**Screening crystals of space group P1 for a chosen transverse speed of sound**

The search covers 14 crystals of space group P1, looking for a transverse speed of sound of 2.12 km/s within 0.07 km/s. I calculated the transverse speed of sound for one candidate at a time, with MACE-MPA-0 in MACE 0.3.16.

Previous calculations provide the mean nearest-neighbour distance of all candidates, as follows:

| candidate | mean nearest-neighbour distance (Å) |
|---|---|
| AlInSO2 | 1.97 |
| Sc2Al3InN6 | 1.95 |
| TaNbSb2O10 | 1.94 |
| ScInSiGeO7 | 1.77 |
| La3Y3TaNbSe14 | 2.70 |
| Si3CO8 | 1.53 |
| K8TiPbO8 | 2.29 |
| TiSi2GeN4O2 | 1.73 |
| CoCu2Ag2Rh3 | 2.58 |
| Li4GeSn3N4O4 | 1.93 |
| Si2GeSn3O12 | 1.75 |
| ScAl4Ga2InO12 | 1.86 |
| Si3GeP4SeO | 2.10 |
| RuOs3GeSn3 | 2.55 |

For crystals of space group P1, earlier results suggest a trend: the mean nearest-neighbour distance and the transverse speed of sound tend to move in opposite directions, so those with a larger mean nearest-neighbour distance mostly have a lower transverse speed of sound. This guides which one to pick.

Starting with AlInSO2, the calculated transverse speed of sound is 2.92 km/s.

This is more than the target, which points toward a larger mean nearest-neighbour distance. K8TiPbO8, with 2.29 Å, gives 2.14 km/s.

This crystal is the answer, since its result is within the tolerance of the target.